# Dependence of the volume per atom of HfTiSi2 (Pmc2_1) on biaxial strain in the (001) plane

Calculations with PET-OMAD-S in UPET 0.3.1 serve to find the biaxial strain in the (001) plane that brings the volume per atom of HfTiSi2 (Pmc2_1) to 15.9 Å³, to within 0.1 Å³. Calculations are available only at -1, 0, +1 and +2 %, so the answer must be chosen from these settings.

At 0 %, the starting point, the result is 15.7 Å³. Because stretching a crystal usually gives it more volume, a value that is too low calls for a move to +1 %. That setting gives 15.9 Å³. With this result inside the tolerance, the search stops.